To identify which of 11 crystals that contain zirconium has a maximum zone-centre phonon frequency without LO shift of 824.50 cm⁻¹ within 20.00 cm⁻¹, we compute the maximum zone-centre phonon frequency without LO shift of individual candidates sequentially with PBE in VASP 6.6.1. The following table gives the volume per atom of the candidates, taken from previous calculations.

| candidate | structure | volume per atom (Å³) |
|---|---|---|
| ZrWN2O2 | Pc | 11.3 |
| Zr2NiPtSi4 | Pm | 15.3 |
| Zr2HfTiS8 | P-42m | 20.2 |
| Ca2ZrHfO6 | R3m | 14.2 |
| ZrN | rock salt | 12.1 |
| Zr4Co4Sb3P | P-43m | 18.1 |
| ZrHfB2 | P4/mmm | 14.4 |
| ZrRu | CsCl type | 17.5 |
| Zr2HfTiO8 | Cmmm | 12.4 |
| K2ZrAlBO6 | R3m | 14.6 |
| ZrWGe2 | P-6m2 | 18.8 |

Within crystals that contain zirconium, a larger volume per atom has mostly been found together with a lower maximum zone-centre phonon frequency without LO shift in previous results, and this observation informs which candidate is examined next.

We begin with Zr2HfTiS8, for which the maximum zone-centre phonon frequency without LO shift comes out as 372.31 cm⁻¹.

The result being too low, the search proceeds to Zr2NiPtSi4, whose volume per atom of 15.3 Å³ is smaller. It returns 368.59 cm⁻¹.

For Zr2NiPtSi4, the value departed from the target against expectation, so the volume per atom alone does not determine the outcome. The search proceeds nonetheless. With the result too low, ZrWN2O2 is selected for its smaller volume per atom (11.3 Å³). Its calculated value is 820.50 cm⁻¹.

With this result, the desired crystal has been found after three runs in total.